### Picking one of the elemental crystals by its density of states near the Fermi level

Among 9 elemental crystals, which one reaches a density of states near the Fermi level of 0.481 states/eV per atom, within 0.010 states/eV per atom? We calculate the density of states near the Fermi level with RPBE+D3 in GPAW, candidate by candidate. Previous calculations already give one property for each candidate. That property is the volume per atom. The table shows it.

| candidate | structure | volume per atom (Å³) |
|---|---|---|
| Bi | Pm-3m | 34.5 |
| Au | fcc | 18.4 |
| Sn | P6/mmm | 28.1 |
| Au | bcc | 18.6 |
| Sb | P6/mmm | 28.6 |
| Li | hcp | 20.1 |
| Mg | hcp | 23.4 |
| Lu | hcp | 29.1 |
| Na | hcp | 38.2 |

Among elemental crystals, a larger volume per atom mostly goes with a higher density of states near the Fermi level. Earlier results show this. It guides which candidate to try next. First candidate: Bi, with a density of states near the Fermi level of 0.566 states/eV per atom. Too high. The next choice is Lu, whose volume per atom is smaller, at 29.1 Å³. Its result is 1.734 states/eV per atom. This goes against the rule of thumb: Lu lies further from the target. The volume per atom alone does not decide the outcome. We go on. We are above the target. We pick a crystal with a smaller volume per atom. That is Au (fcc), with 18.4 Å³, and it gives 0.293 states/eV per atom. The linear estimate from the last two results is a volume per atom of about 19.8 Å³. Among the remaining candidates, Li is nearest, with 20.1 Å³. The result is 0.489 states/eV per atom. This is the crystal we wanted. No further candidates are needed.